Adjusting the uniaxial stress of ZrVCN (R3m) by strain along [0001] under uniaxial stress

We want to find the strain along [0001] under uniaxial stress at which the uniaxial stress of ZrVCN (R3m) comes to 2.81 GPa, to within 0.40 GPa, and use TPSS calculations in VASP 6.6.1 for this purpose. Runs exist for -1, -0.5, +0.5 and +1 % and for no other settings, so the question has to be answered on this grid.

At -0.5 %, the starting point, the result is -1.98 GPa.

As more stretching needs more tensile stress, and the present value is too low, the search moves towards +0.5 %. With this setting we obtain 1.97 GPa.

The direction is right, but the target has not been reached. The next run, at +1 %, yields 3.93 GPa.

At this point the target of 2.81 GPa is bracketed by the neighbouring settings +0.5 % and +1 %, yet both results still miss the tolerance. The closest result belongs to +0.5 %, namely 1.97 GPa. If we join the two results by a straight line, it crosses the target at about +0.71 %.